Calculations with PBE in Quantum ESPRESSO were used to find the biaxial strain in the (100) plane at which the minimum direct gap of TiSiO4 (I4_1md) came to 1.51 eV, to within 0.01 eV. Runs were available for -1.5, -0.75, 0, +0.75 and +1.5 %, and only for these.

The first run, at 0 %, gave 1.59 eV. Since the result was too high and a single run gave no direction, a second run followed at +0.75 %. The result was 1.56 eV. The straight line through the last two points crossed the target at about +2.00 %. At +1.5 %, the nearest setting, the result was 1.52 eV. With this the target of 1.51 eV was met within the tolerance, and the search stopped.